Using the chgnet package with CHGNet 0.3.0, the search determines the pressure at which the volume per atom of BaSnSO2 (P4/mmm) equals 17.51 Å³, within a tolerance of 0.10 Å³. The available settings are 0, 2, 4 and 8 GPa, and runs at any other setting are not possible.

The first run, at 0 GPa, gives 18.57 Å³. The value obtained so far is too high. Because pressure lowers the volume per atom, the search moves to 4 GPa, which gives 17.82 Å³. Continuing in the same direction, which proved correct but insufficient, the run at 8 GPa yields 17.14 Å³. Between 4 GPa and 8 GPa, two neighbouring settings, the result crosses the target of 17.51 Å³, although neither run lands within the tolerance. The workflow reports 4 GPa as the closest, with 17.82 Å³, and notes that interpolating linearly between the two results gives about 5.8 GPa.